Search over biaxial strain in the (0001) plane for a set minimum direct gap in MoS2 (P6_3/mmc)

The aim is to find the biaxial strain in the (0001) plane at which the minimum direct gap of MoS2 (P6_3/mmc) reaches 2.63 eV, to within 0.02 eV. Calculations with HSE06@PBE in GPAW are used for this. Structures come from an earlier relaxation with PBE+D3(BJ). No settings other than -2.4, -1.6, -0.8 and 0 % are available for calculation.

A first run at 0 % yields 2.35 eV.

The first run used a setting at one end of the available range, and its value was too low. Only settings on one side therefore remain, and the next is -0.8 %, which gives 2.45 eV.

Drawing a straight line through the last two results gives about -2.24 %, so the next run is at -2.4 %, the nearest setting. It gives 2.67 eV.

The results at -2.4 % and -0.8 % lie either side of the target, so -1.6 % comes next. It returns 2.56 eV.

Neither -2.4 % nor -1.6 %, adjacent among the available settings, lands within the tolerance of the target value, though 2.63 eV lies between their results. Closest: -2.4 %, giving 2.67 eV. Interpolating linearly gives roughly -2.11 %.

The table below gives every run, in chronological order.

| strain (%) | minimum direct gap (eV) |
|---|---|
| 0 | 2.35 |
| -0.8 | 2.45 |
| -2.4 | 2.67 |
| -1.6 | 2.56 |